Adjustment of strain along [010] under uniaxial stress to reach a target density in TiTa2Nb3C6 (Pm)

Calculations with PBEsol in VASP 6.6.1 are used to find the strain along [010] under uniaxial stress at which the density of TiTa2Nb3C6 (Pm) comes to 9.91 g/cm³, to within 0.01 g/cm³. Calculations are available only at -3.6, -2.4, -1.2 and 0 %.

At -2.4 %, the starting point, the calculation gives 9.85 g/cm³. Stretching a crystal usually lowers its density, as is known. As the value so far is too low, the search continues with -3.6 %, which produces 9.91 g/cm³. With 9.91 g/cm³ at -3.6 %, the target is met. In total, two runs were needed.